The task is to find the biaxial strain in the (10-10) plane at which the minimum direct gap of Si (P6_3/mmc) reaches 1.32 eV, within 0.02 eV. Calculations with SCC-DFTB in DFTB+ answer this. Calculations are available only at -1, -0.5, 0, +0.5 and +1 %.

The search starts at 0 %. The result is 1.26 eV.
This is below the target. A second point is needed to see the trend. At -0.5 % the value is 1.32 eV.
The tolerance is met. The search took two runs in total.